## Finding a crystal with a set transverse speed of sound among crystals that contain gadolinium

Out of 12 crystals that contain gadolinium, we wanted the one whose transverse speed of sound is 2.768 km/s, give or take 0.060 km/s. Each candidate was calculated in turn with MACE-MPA-0, using MACE 0.3.16.

The table below lists the mean nearest-neighbour distance for each candidate, as known from earlier calculations.

| candidate | structure | mean nearest-neighbour distance (Å) |
|---|---|---|
| GdGa3O6 | C2/m | 1.9164 |
| GdAl2GaO6 | Cm | 1.8767 |
| GdGaO3 | R3c | 2.0331 |
| GdY2N3 | P-3m1 | 2.4668 |
| GdS | rock salt | 2.8100 |
| GdRu3Si2 | P6/mmm | 2.5566 |
| GdPtSn2 | P4/mmm | 3.1720 |
| GdGaO3 | cubic perovskite | 2.0878 |
| GdCoNi4 | Cmmm | 2.4835 |
| LaGdSO2 | P3m1 | 2.4703 |
| GdGaGe | P-6m2 | 2.6901 |
| GdAuSn | half-Heusler | 2.9390 |

For crystals that contain gadolinium, earlier results suggest a trend: the mean nearest-neighbour distance and the transverse speed of sound tend to move in opposite directions, so those with a larger mean nearest-neighbour distance mostly have a lower transverse speed of sound. This guides which one to pick. The first candidate is GdGaO3 (cubic perovskite), and its transverse speed of sound comes out at 3.308 km/s. That is too high, so the next candidate should have a larger mean nearest-neighbour distance: LaGdSO2, with a mean nearest-neighbour distance of 2.4703 Å. It gives 2.888 km/s. A linear estimate from the last two runs gives a mean nearest-neighbour distance of roughly 2.5796 Å. The nearest crystal still available is GdRu3Si2 (2.5566 Å), with a result of 2.658 km/s. From a linear estimate based on the last two results, a mean nearest-neighbour distance of about 2.5153 Å is needed. Among the remaining crystals GdCoNi4, at 2.4835 Å, is nearest to that. It gives 2.741 km/s. This is close enough to the target of 2.768 km/s, so the search ends here, after four runs.